The pressure of Pb (fcc) is to be brought to 0.4 GPa, within 0.3 GPa, by adjusting the volume per atom. Each setting is calculated with r2SCAN+D4 using VASP 6.6.1. Calculations are available only at the following settings: 28.503, 29.11, 29.716, 30.323, 30.929 and 31.535 Å³.

The search begins at 29.716 Å³, which gives 1.5 GPa.

As the result to date is too high, and because a smaller volume means a higher pressure, the search moves to 30.323 Å³. This gives 0.4 GPa.

As this falls within the tolerance, the search is complete.